VASP 6.6.1 calculations with PBEsol guide the search. The target is a strain normal to the plane of 0.91 % for VGe2Sb (R3m), within 0.10 %. We vary the biaxial strain in the (0001) plane. The runs exist for -1.6, -0.8, +0.8 and +1.6 %, and for no other settings.

The search starts at -0.8 %, with a result of 0.62 %.

Here a crystal that is stretched in a plane usually gets thinner across it. Our result is too low, so -1.6 % is the sensible next step. It yields 1.36 %.

The search ends without a match. Results for -1.6 % and -0.8 % bracket the target of 0.91 %, but both miss the tolerance. We report -0.8 % as the closest, at 0.62 %. Linear interpolation puts the target near -1.11 %.